### Thickness of a film with (010) faces required for a target surface energy in NbWMoC3 (Amm2)

Search over thickness of a film with (010) faces for NbWMoC3 (Amm2). Goal: surface energy 3.032 J/m² ± 0.004 J/m². Each run uses PBE in GPAW. The available settings are limited to 4.4, 5.9, 7.4 and 8.9 Å.

At 4.4 Å the result is 3.132 J/m².

Run one sat at the edge of the available settings and came out too high. With one side left to search, 5.9 Å is next. Result: 3.046 J/m².

The step was in the right direction but too small. At 8.9 Å, further along, the result is 3.032 J/m².

This meets the target of 3.032 J/m² within tolerance, so no further runs are needed.